I want to find, among 8 crystals of three elements, one with a band gap of 0.82 eV, within 0.20 eV. I compute the candidates one after another with G0W0@PBEsol in VASP 6.6.1. Before these calculations, I had relaxed the crystal structures with PBEsol. Known beforehand is the mean atomic mass of each candidate, as listed here:

```
candidate          mean atomic mass (u)
ZrSiO4 (F-43m)                    30.55
SrCdF4 (R-3m)                     46.00
Al4Sb3As (P3m1)                   68.52
Ga3AlN4 (P-43m)                   36.52
Be4TeO7 (F-43m)                   22.97
K3IO (Pm-3m)                      52.04
Zr3SiO8 (P-43m)                   35.81
GaCuO2 (P6_3/mmc)                 41.32
```

Earlier results for crystals of three elements show that those with a higher mean atomic mass mostly have a smaller band gap. I use this to guide the choice of the next candidate.

The first candidate is GaCuO2, which gives 2.10 eV. Since the result exceeds the target, I choose K3IO, with a higher mean atomic mass of 52.04 u. It yields 2.32 eV. The result for K3IO moved away from the target, against the rule of thumb. The mean atomic mass is clearly not all that counts. I continue the search. With the result above the target, I go to a higher mean atomic mass and calculate Al4Sb3As (68.52 u). It gives 0.94 eV. The result is close enough to 0.82 eV, so this crystal is my answer.